The aim is to find the share of As replaced by Sb for which ZnAlAsSe (R3m) has a mean nearest-neighbour distance of 2.498 Å, with a tolerance of 0.007 Å. Each run is a calculation with r2SCAN in the unnamed plane-wave code. Keep in mind that runs exist for 0, 33.3, 66.7 and 100 % only.

The first run, at 100 %, gives 2.514 Å.
With the first run at the edge of the range and its value too high, there is just one direction left. We continue with 66.7 % and obtain 2.479 Å.
The closest result is 2.514 Å, obtained with 100 %. That setting and its neighbour form the pair 66.7 % and 100 %, whose results bracket 2.498 Å without either falling within the tolerance. A straight line between them meets the target at approximately 85 %.